This search uses PET-OMat-S in UPET to find the biaxial strain in the (110) plane at which Mg4VN4 (P-43m) reaches an in-plane stress of −6.4 GPa within 0.6 GPa. Keep in mind that the search is limited to the settings -2.4, -1.2, +1.2 and +2.4 %, because runs can only be carried out at these.

At −1.2 %, the starting point, the calculation yields −3.0 GPa.
The result so far is too high. Since more stretching needs more tensile stress, the next setting should lie on the side that corrects this, so we ran −2.4 %, which gave −6.2 GPa.
The value is within the tolerance, which completes the search after two runs.